At which biaxial strain in the (100) plane does Ga2O3 (C2/m) attain a volume per atom of 10.65 Å³ (tolerance 0.02 Å³)? This is addressed with PET-OMAD-S calculations performed in UPET 0.3.1. Calculations are available only at the following settings: -2, -1, 0, +1 and +2 %.

At 0 %, the initial calculation yields 10.57 Å³. It is known that stretching a crystal usually gives it more volume. As the value so far is too low, the search moves to +2 %, which gives 10.73 Å³.

Taking the last two results as linear gives about +1.0 % for the target. The nearest available setting is +1 %, with 10.65 Å³. With this result inside the tolerance, the search concludes after three runs.